The question here is which pressure brings the minimum direct gap of GaP (wurtzite) to 2.04 eV within 0.01 eV. It is answered with G0W0@PBE calculations in ABINIT. The calculations used crystal structures that had been relaxed beforehand with r2SCAN. The choice is limited to 0, 0.5, 1, 1.5 and 2 GPa, because runs were possible only at these settings.

At 0 GPa, the first calculation gives 2.02 eV. With the first run at the limit of the range and its value too low, only the settings on the far side were left to try. 1 GPa came next and gave 2.06 eV.

The last two runs give a linear estimate of about 0.50 GPa. The nearest setting to this is 0.5 GPa, where the result is 2.04 eV. The result lies close enough to 2.04 eV to count as a match, and the search stopped here.